### Search for a target mean nearest-neighbour distance among crystals that contain selenium

Which of 12 crystals that contain selenium has a mean nearest-neighbour distance of 2.979 Å, within 0.020 Å? The mean nearest-neighbour distance is calculated with PBEsol in VASP, one candidate at a time.

Each candidate's mean atomic mass is known beforehand and is given here.

```
candidate,mean atomic mass (u)
BiAsSe4 (I4_1/a),100
LiGdSe2 (R-3m),81
Mg3HgTe2SeS (P3m1),80
Cd3TeSe2 (P6_3mc),104
HfTi3Se5O3 (Pmm2),64
LiNbSe3 (Imm2),67
Zn4TeSeS2 (Amm2),67
Pb8Se5S3 (Pm),134
Ag2HgGeTe3Se (Ama2),119
CdSnPbSe3 (I4mm),113
Pb5TeSe2S2 (I4mm),139
Y4Se3 (R-3m),85
```

Earlier results for crystals that contain selenium show that those with a higher mean atomic mass mostly have a larger mean nearest-neighbour distance. This trend guides the choice of candidates.

A first calculation for CdSnPbSe3 gives 2.798 Å. Below the target, the search moves to a higher mean atomic mass and takes Pb8Se5S3 (134 u). This gives 2.969 Å. This crystal meets the target of 2.979 Å within the tolerance, and the search stops.